To find a crystal with a maximum zone-centre phonon frequency without LO shift of 250.7 cm⁻¹, within 10.0 cm⁻¹, candidates from a set of 8 crystals of space group P-3m1 are calculated one by one. The calculations use PET-OMat-S in UPET.

For every candidate, the mean atomic mass is already known. It is given in the following table.

| candidate | mean atomic mass (u) |
|---|---|
| Co2IrSi6 | 53.18 |
| Cs2BaZrS4 | 77.83 |
| TaW2 | 182.88 |
| TaRuN2 | 77.51 |
| Sn2PbS3 | 90.13 |
| Zr2VN3 | 45.90 |
| Pb6SeS5 | 123.54 |
| Hf3Ti3Al2C4 | 65.09 |

Within crystals of space group P-3m1, previous results show an opposite trend between the two properties: as the mean atomic mass increases, the maximum zone-centre phonon frequency without LO shift mostly decreases. The next candidate is chosen with this in mind. The first candidate is Hf3Ti3Al2C4, and its maximum zone-centre phonon frequency without LO shift comes out as 631.4 cm⁻¹. That is above the target. The next candidate therefore has a higher mean atomic mass: TaW2, at 182.88 u, which gives 182.8 cm⁻¹. Too low, so the next choice is Pb6SeS5, whose mean atomic mass is lower (123.54 u). The result is 222.9 cm⁻¹. Drawing a straight line through the last two points gives a mean atomic mass of roughly 82.40 u for the target, and the nearest remaining candidate, Cs2BaZrS4 (77.83 u), yields 254.9 cm⁻¹. The search stops here, since this crystal is the one that was looked for.